We run GPAW 26.7.0 with PBEsol at several values of the biaxial strain in the (001) plane until the mean nearest-neighbour distance of SiGe7 (Cmm2) lies within 0.0020 Å of 2.4224 Å. We restrict the calculations to the settings -1, 0, +1 and +2 %, since the setup admits no others.

We begin with a run at -1 %. It gives 2.4114 Å. So far the value is too low. We know that stretching a crystal usually moves its atoms apart. The next run therefore uses +1 % and returns 2.4343 Å. From a linear estimate through the last two points, the target lies at about 0.0 %. At the nearest setting, 0 %, we find 2.4232 Å. The target is met at 0 %, with 2.4232 Å. In total we use three runs.